## Candidates from crystals of space group Pmmm that contain oxygen with a prescribed Young's modulus

The aim of this search is to identify, among 16 crystals of space group Pmmm that contain oxygen, one whose Young's modulus equals 247 GPa to within 4 GPa. Each candidate was calculated individually with UPET at the PET-OMat-S level.

The table below gives the volume per atom of each candidate, taken from earlier calculations.

```
candidate   volume per atom (Å³)
TaV3O8                      10.9
BaSrZrMnO6                  13.5
HfV3O8                      11.0
Hf2TiNbO8                   12.1
HfSi2GeO8                    9.8
TiTaNb2O8                   11.9
Cr3SiO8                      9.5
TiTa2NbO8                   11.9
HfNb2VO8                    12.1
HfTiNb2O8                   12.1
TaIrO4                      11.5
ZrHfMo2O8                   10.7
Ti2TaVO8                    11.1
Ba2LaNi3O7                  14.3
TiV3O8                      10.4
HfNb3O8                     12.5
```

Previous results for crystals of space group Pmmm that contain oxygen show a general tendency for the Young's modulus to be lower when the volume per atom is larger, and candidates were chosen with this in mind. The calculation for TiTaNb2O8, the first candidate, gives 266 GPa. The value lies above the target. The next candidate, HfNb3O8, has a larger volume per atom of 12.5 Å³ and yields 247 GPa. Its value matches the target of 247 GPa within the tolerance, so this is the crystal being looked for.